At which uniaxial strain along z does HfB2 (P6/mmm) have a pressure of 7.3 GPa, within 0.5 GPa? To find out, we run PBE calculations in the unnamed code at several settings. Calculations are available only at -3, -2.5, -2, -1.5, -1, -0.5, +1.5, +2 and +3 %, so the answer has to be chosen from among these settings.

A first calculation at -0.5 % yields 1.2 GPa. The result up to now is too low. It is known that stretching a crystal lowers the pressure in it, so the setting should be changed in that sense, and we therefore try -1.5 %, obtaining 3.6 GPa. A straight line through the last two runs reaches the target at about -3.04 %. The nearest available setting is -3 %, which gives 7.5 GPa. That is close enough to the target, and the search is complete after three runs.